For PtSnSe2S2 (P3m1), the shear strain between [11-20] and [0001] is sought at which the mean nearest-neighbour distance amounts to 2.5452 Å, with a tolerance of 0.0006 Å. Calculations with SevenNet-l3i5+D3(BJ) in SevenNet 0.13.0 serve to find it. The settings open to calculation are restricted to 0, +1.12, +2.25 and +3.38 %.

The starting point is 0 %, for which 2.5529 Å is found. A value that is too high was obtained in the first run, which used the end point of the range of settings. The remaining settings all lie on one side of it, and +1.12 % is taken next. It gives 2.5495 Å. If the last two runs are joined by a straight line, the target is reached at about +2.5 %. The nearest setting that can be used is +2.25 %, where the value is 2.5456 Å. This is within the tolerance, and the search ends.